### Finding the biaxial strain in its plane at which VWTe2S2 (single layer) reaches a target film height

The task is to find the biaxial strain in its plane at which VWTe2S2 (single layer) has a film height of 3.25 Å, to within 0.01 Å. Calculations with PBE, performed in GPAW, provide the answer. Runs are available at -1.5, 0, +1.5 and +3 % and at no other settings.

A first calculation is made at 0 %. The result is 3.29 Å. This is too high. Since a single run does not show in which direction to proceed, a second run is made at +1.5 %. It gives 3.25 Å. The result falls within the tolerance, and the search stops after two runs.